We determine, through calculations with PET-OMat-S in UPET 0.3.1, the biaxial strain in the (001) plane at which the mean nearest-neighbour distance of Si4GeSn5 (Imm2) equals 2.5729 Å within 0.0010 Å. Only the settings -3, -2, -1 and 0 % were available for the calculations, and any answer must be drawn from them.

We begin at -1 %, which yields 2.5625 Å.

The value so far was too low. Because stretching a crystal usually moves its atoms apart, the next run used 0 %, which gave 2.5726 Å.

This meets the target of 2.5729 Å within the tolerance, and the search stops.